CdHgS2 (P3m1): setting the transverse strain by strain along [11-20] under uniaxial stress

For CdHgS2 (P3m1), the strain along [11-20] under uniaxial stress is varied until the transverse strain reaches −0.4 %, within 0.1 %. Each value comes from LDA in SIESTA. Settings available for runs: -2, -1, +1 and +2 %. Intermediate values are not covered.

Starting at −2 %, the result is 0.8 %. A crystal that is stretched in one direction usually shrinks across it. With the value so far too high, the search continues at −1 %, which yields 0.4 %. From a linear estimate the target lies at about +1.0 %. Running at the nearest setting, +1 %, yields −0.4 %. That is close enough to the target of −0.4 %, and no further runs are needed.

The following table gives every run from this page in the order it was made.

```json
[
  {"strain (%)": -2, "transverse strain (%)": 0.8},
  {"strain (%)": -1, "transverse strain (%)": 0.4},
  {"strain (%)": 1, "transverse strain (%)": -0.4}
]
```